At which biaxial strain in the (001) plane does the density of SnPbSeS (Pmm2) come to 6.691 g/cm³, within 0.008 g/cm³? To answer this, optB86b-vdW calculations are run in VASP at several settings. Calculations are possible at -2.25, -1.5, -0.75 and 0 %. Settings in between these values are not covered.

The starting point is −1.5 %, and the result there is 6.744 g/cm³. So far the value is too high. It is known that stretching a crystal usually lowers its density, and this points to −0.75 % as the next setting. The run there returns 6.690 g/cm³.

At −0.75 % the value is 6.690 g/cm³, which is within the tolerance. The search is complete after two runs. Interpolating the results gives about −0.764 % as the setting where exactly 6.691 g/cm³ would be reached.